# Picking one of the crystals of space group R3m that contain oxygen by its minimum direct gap

Out of 9 crystals of space group R3m that contain oxygen, I wanted one whose minimum direct gap came to 2.661 eV within 0.050 eV. I ran r2SCAN+D3(BJ)-ATM calculations in the unnamed plane-wave code, one candidate after another. I started from the volume per atom values that earlier calculations had produced for the candidates:

| candidate | volume per atom (Å³) |
|---|---|
| MgZnO2 | 11.720 |
| ZrHf2TiO8 | 10.394 |
| RbBrO3 | 17.603 |
| CsKNb2O6 | 13.978 |
| KNbO3 | 12.908 |
| Ga2O3 | 10.136 |
| ZnAlInO4 | 11.113 |
| BaSrTi2O6 | 12.376 |
| RbTaO3 | 13.170 |

Earlier results for crystals of space group R3m that contain oxygen showed that those with a larger volume per atom mostly had a larger minimum direct gap, so I used that to guide the choice.

First I calculated RbBrO3. Its minimum direct gap was 4.330 eV. That was too high, so I took a crystal with a smaller volume per atom next: BaSrTi2O6, with a volume per atom of 12.376 Å³. It gave 2.582 eV. From a linear estimate based on the last two results, the target corresponded to a volume per atom of roughly 12.612 Å³. The closest remaining candidate was KNbO3, at 12.908 Å³, which gave 3.599 eV. After three runs, I stopped the search with nothing found. The target was 2.661 eV. The results and the search rule put the wanted volume per atom between 12.376 Å³ and 12.908 Å³, and no candidate left untried had a volume per atom there. The nearest we got was BaSrTi2O6, with 2.582 eV.